Goal: among 12 crystals of two elements, find one with a maximum zone-centre phonon frequency without LO shift of 707 cm⁻¹ within 20 cm⁻¹. The maximum zone-centre phonon frequency without LO shift is computed with PBE in VASP 6.6.1 for one candidate after another. Earlier calculations give the bulk modulus for each candidate, as follows.

```
candidate,structure,bulk modulus (GPa)
FeSi,P2_13,219.62
YS,rock salt,94.62
K3P,P6_3/mmc,14.12
InAg3,Cu3Au type,79.04
HgTe,wurtzite,33.81
WO2,rutile,289.86
FeCu3,Cu3Au type,138.47
Y2O3,P-3m1,140.05
YZn,CsCl type,60.17
SnC,zinc blende,121.96
Fe2Ni,I4/mmm,161.42
Ag3Sn,Cu3Au type,79.13
```

My choice follows a trend from earlier results for crystals of two elements: a higher bulk modulus mostly means a higher maximum zone-centre phonon frequency without LO shift.

The first calculation, for Y2O3, gives a maximum zone-centre phonon frequency without LO shift of 485 cm⁻¹. Since the result is below the target, I picked a crystal with a higher bulk modulus: FeSi, at 219.62 GPa. It gives 464 cm⁻¹. The rule of thumb fails for FeSi, whose result is further from the target. I note that bulk modulus is not decisive and go on. Since the result is below the target, I picked a crystal with a higher bulk modulus: WO2, at 289.86 GPa. It gives 701 cm⁻¹. That matches the target of 707 cm⁻¹, and the search ends after three runs.